The aim is to find, among 10 crystals of two elements, a crystal whose minimum direct gap is 2.22 eV to within 0.09 eV. Candidates are calculated one after another using PW91 in ABINIT 10.8.3. Prior to these calculations, all structures were relaxed using PBEsol. Each candidate is listed below together with its known mean atomic mass.

```
candidate,structure,mean atomic mass (u)
CdTe,wurtzite,120.0
CdSe,wurtzite,95.7
SnO2,P3_121,50.2
ZnS,P6_3mc,48.7
SiC,P3m1,20.0
GaAs,zinc blende,72.3
ZnS,zinc blende,48.7
BN,wurtzite,12.4
SnO2,Pbcn,50.2
SiGe,zinc blende,50.4
```

In earlier results for crystals of two elements, the mean atomic mass and the minimum direct gap mostly move in opposite directions, so that a higher mean atomic mass tends to accompany a smaller minimum direct gap. This informs the choice of candidate.

1. The search starts with CdTe, and the result is 0.75 eV.
2. Being too low, the last result points to a lower mean atomic mass. CdSe, with 95.7 u, is calculated next and gives 0.60 eV.
3. For CdSe, the result departs from the target despite the trend, which indicates that factors other than mean atomic mass play a part. The search goes on. Since the value falls short of the target, the next candidate has a lower mean atomic mass. This is GaAs (72.3 u), which yields 0.43 eV.
4. Against expectation, GaAs gives a value further from the target. Mean atomic mass evidently does not decide the outcome alone, and the search proceeds. Since the value falls short of the target, the next candidate has a lower mean atomic mass. This is ZnS (P6_3mc) (48.7 u), which yields 2.21 eV.

This is the crystal that was sought, and the search ends here.